Ionisation energy of BaTe (rock salt) as a function of thickness of a film with (110) faces

The question here is at which thickness of a film with (110) faces the ionisation energy of BaTe (rock salt) reaches 4.25 eV, within 0.03 eV. We answer it with calculations using PBE in SIESTA. Keep in mind that runs exist for 4.9, 9.8, 14.7 and 19.7 Å only.

A first calculation at 9.8 Å yields 3.79 eV. Too low. Since one point says nothing about the direction, we make a second run at 4.9 Å, which gives 4.24 eV. That is close enough to the target of 4.25 eV, and the search ends after two runs.